Setting the volume per atom of AlGaInAs3 (Imm2) with the strain along [010] under uniaxial stress: a worked example

Which strain along [010] under uniaxial stress gives AlGaInAs3 (Imm2) a volume per atom of 25.472 Å³? We accept any result within 0.010 Å³. To find out, we run PBE calculations in GPAW 26.7.0. Only the following settings can be chosen for a run: -1.5, -1, -0.5 and 0 %.

At 0 %, the first calculation yields 25.533 Å³. The current value is too high. Here the physics helps, since stretching a crystal usually gives it more volume. The next setting is therefore −0.5 %. It gives 25.469 Å³. This value lies within the tolerance. The search ends after two runs.